# Selection by effective electron mass among crystals of space group I-4m2

Target: an effective electron mass of 1.9 mₑ within 0.1 mₑ, among 10 crystals of space group I-4m2. Each candidate is calculated in turn with r2SCAN in VASP 6.6.1. The crystal structures were relaxed beforehand with PBE. The band gap of each candidate is known from earlier calculations:

| candidate | band gap (eV) |
|---|---|
| ScTaSi2O8 | 4.03 |
| Hf2SiSnO8 | 3.93 |
| Zn4CdS5 | 2.20 |
| HfGe2SnO8 | 2.69 |
| TaSi2BiO8 | 2.01 |
| ScSnSe2I | 0.87 |
| Zn4CdSe5 | 1.46 |
| Si3GePb4C8 | 1.02 |
| Zn4CdTe5 | 1.44 |
| Mg5TeSe4 | 2.44 |

Earlier results for crystals of space group I-4m2 show that a larger band gap mostly goes with a larger effective electron mass. This guides the choice among the candidates.

The first candidate is Zn4CdS5, with an effective electron mass of 0.2 mₑ. Since the value is too low, the search moves to a larger band gap: ScTaSi2O8 (4.03 eV), giving 1.9 mₑ. With the result inside the tolerance of the target, this crystal is the one sought. The search took two runs.